We want to find the biaxial strain in the (0001) plane at which the strain normal to the plane of Ta4AlC3 (P6_3/mmc) comes to 0.91 %, to within 0.20 %, using r2SCAN calculations in the unnamed plane-wave code. We can run the calculation at -2.4, -1.2, +1.2 and +2.4 %, but not at settings between these values.

At +2.4 %, the starting point, the result is −1.73 %. Our current value was too low. Physics helps here: a crystal that is stretched in a plane usually gets thinner across it. That fixes the side of the next setting, −1.2 %, and the run there gave 0.94 %. That meets the target of 0.91 % within the tolerance, which ends the search after two runs. Between the runs, an interpolation suggests that 0.91 % would be hit at about −1.16 %.